# Which of the crystals that contain zinc has the wanted effective electron mass

The question was which of 11 crystals that contain zinc had an effective electron mass of 0.521 mₑ, within 0.020 mₑ. We calculated the effective electron mass one candidate at a time, with LDA in Quantum ESPRESSO 7.5. A prior relaxation with PBE supplied the crystal structures. Each candidate had a band gap from previous calculations. These values are listed below.

```
candidate    structure  band gap (eV)
Zn4TeSe3         P-43m           0.70
MgZnAl4O8        F-43m           4.25
ZnPbTeSe           R3m           0.80
ZnCdSeS           Pmm2           0.61
ZnBeCdS3          P3m1           1.50
Cs2ZrZn3F12       R-3m           3.60
ZnSO4            F-43m           4.19
MgZnCdS3          P3m1           1.38
CaZnCdS3          P3m1           1.26
MgZn2CdTe4          Cm           0.87
MgZn2CdO4         P3m1           0.50
```

We relied on a trend seen in crystals that contain zinc. Where the band gap was larger, the effective electron mass was mostly larger too. The next candidate was picked on that basis.

1. MgZn2CdTe4 was calculated first. The effective electron mass was 0.076 mₑ.
2. That was too low. So a crystal with a larger band gap came next: ZnSO4, with 4.19 eV. It gave 0.513 mₑ.

ZnSO4 gave 0.513 mₑ. That met the target of 0.521 mₑ, after two runs.